## Finding the biaxial strain in the (0001) plane that sets the mean nearest-neighbour distance of WMoTeSe3 (P3m1)

We look for the biaxial strain in the (0001) plane that brings the mean nearest-neighbour distance of WMoTeSe3 (P3m1) to 2.5420 Å. A deviation of 0.0010 Å is allowed. The method is r2SCAN+D3(BJ), in VASP. Runs are possible only at -3.6, -2.4, -1.2 and 0 %.

Start at 0 %. The result is 2.5640 Å. The result is too high. Recall that stretching a crystal usually moves its atoms apart. We therefore try −1.2 % and get 2.5561 Å. A straight line through the last two runs reaches the target at about −3.3 %. The nearest available setting is −3.6 %. It gives 2.5421 Å. That is close enough. The search took three runs.